At which share of Ga replaced by In does Sc2GaN3 (P-3m1) attain a volume per atom of 11.3 Å³, within a tolerance of 0.1 Å³? Calculations with PBE in VASP 6.6.1 are used to answer this. Runs can be carried out at 0, 33.3, 66.7 and 100 % only.

A first calculation is carried out at 0 %. It gives 10.9 Å³. With the first run placed at the limit of the range and its value below the target, the choice of direction is fixed. The workflow proceeds to 66.7 %, for which the result is 11.7 Å³. Fitting a straight line to the two most recent runs gives an estimate of about 33 %. The nearest setting that can be used is 33.3 %, where the result is 11.3 Å³. This result is within the tolerance, and the search ends after three runs.